Mean nearest-neighbour distance of SiGe2Sn (P-4m2) as a function of strain along [001] under uniaxial stress

This section determines, by PBEsol calculations in CP2K, the strain along [001] under uniaxial stress for which the mean nearest-neighbour distance of SiGe2Sn (P-4m2) is 2.5443 Å, within 0.0007 Å. The setting can take only the values 0, +1.2, +2.4 and +3.6 %, and no others are available for calculation.

The search begins at 0 %, where the result is 2.5346 Å. At this stage the result was too low. It is known that stretching a crystal usually moves its atoms apart. Accordingly, the search moved to +2.4 %, where the calculated value was 2.5443 Å. This result lies within the tolerance, and the search ended.